Search among 14 crystals of three elements for a volume per atom of 21.86 Å³, tolerance 0.50 Å³. Each candidate run separately with SevenNet-0 in SevenNet. Known mean atomic mass for each candidate:

```
candidate         structure  mean atomic mass (u)
Al4Ni3Rh             P4/mmm                  48.4
VMoC2                 P-3m1                  42.7
NbNi6Mo               P-6m2                  67.6
HfTi3Si4                 Pm                  54.3
LiNbO3                 R-3c                  29.6
LaAlO3                 Imma                  42.8
ZnSiP2                I-42d                  38.9
PbSO4                Pmn2_1                  50.5
Al3GaH12               R-3m                  10.2
Pb2TeSe                R-3m                 155.2
HfTiSe4              P2_1/m                  90.4
GaFe2Sb                P2_1                  75.8
HfSiO4                 P2_1                  45.1
YCuO3      cubic perovskite                  40.1
```

Among crystals of three elements, earlier results link a higher mean atomic mass to a larger volume per atom in most cases. The choice follows this.

First candidate: Pb2TeSe. Volume per atom: 32.76 Å³. Too high. Next comes HfTiSe4, whose mean atomic mass is lower at 90.4 u. Its result is 22.12 Å³. So this crystal meets the target of 21.86 Å³. Search finished after two runs.